The aim is to find the biaxial strain in the (0001) plane that gives AlIn3As4 (R3m) a mean nearest-neighbour distance of 2.557 Å, to within 0.001 Å. We run calculations with PET-MAD-S 1.6 in UPET to find it. The runs are limited to -2.4, -1.6, -0.8 and 0 %.

The first run is at 0 %. It gives 2.566 Å.

The value so far is too high. We know that stretching a crystal usually moves its atoms apart. So the next run used -0.8 %. It gave 2.557 Å.

So the target of 2.557 Å is met within the tolerance. It took two runs.